Search over biaxial strain in the (100) plane for a target volume per atom in W2Se3S (Cm)

The task is to find the biaxial strain in the (100) plane at which the volume per atom of W2Se3S (Cm) reaches 20.1 Å³, within 0.1 Å³, using r2SCAN+rVV10 calculations in VASP 6.6.1. Only the settings -3, -1.5, 0, +1.5 and +3 % were available for the runs.

Starting at -1.5 %, the calculation gives 19.7 Å³.

So far the result is too low, and because stretching a crystal usually gives it more volume, the search moves to +1.5 %. There the calculation gives 20.5 Å³.

Drawing a straight line through the last two results puts the target at about 0.0 %. Of the available settings, 0 % is nearest, and it gives 20.1 Å³.

This is within the tolerance, and the search ends after three runs.